**Search among crystals of three elements for a target minimum direct gap**

To identify which of 9 crystals of three elements had a minimum direct gap of 3.1 eV within 0.1 eV, the candidates were calculated individually with rev-vdW-DF2 in VASP.

Values of the mean atomic mass, already known for every candidate, are given in the table below.

| candidate | structure | mean atomic mass (u) |
|---|---|---|
| B2CS | P3m1 | 16.42 |
| In6Se5S | Cm | 92.99 |
| Ge2NCl | Pmn2_1 | 48.68 |
| CdPb3O4 | P4mm | 99.75 |
| As3H5O10 | P-1 | 21.66 |
| Ga2PCl | R3m | 51.47 |
| BSbN2 | P-3m1 | 40.15 |
| GaTlO2 | P4mm | 76.53 |
| Cr3WO12 | Pm | 33.24 |

The choice of candidates was guided by earlier results for crystals of three elements, in which the minimum direct gap was mostly smaller where the mean atomic mass was higher. The first calculation, for BSbN2, yielded 2.2 eV. As the value fell short of the target, the next candidate was B2CS, whose mean atomic mass was lower at 16.42 u. The result was 3.8 eV. By a linear estimate from the two latest results, the target corresponds to a mean atomic mass of about 26.80 u. The closest remaining candidate, As3H5O10 at 21.66 u, yielded 3.1 eV. This crystal satisfied the requirement of 3.1 eV, and the search closed after three runs.